Calculations with PBEsol in GPAW 26.7.0 tell us at which pressure the minimum direct gap of ZrHfO4 (Cmmm) equals 3.55 eV within 0.01 eV. The available runs use 0, 4, 8 and 12 GPa, and nothing lies in between.

Starting at 4 GPa, we find 3.49 eV.

Too low, and with only one run we cannot yet choose a direction. At 8 GPa, the second run yields 3.55 eV. With this value inside the tolerance, no further run is needed.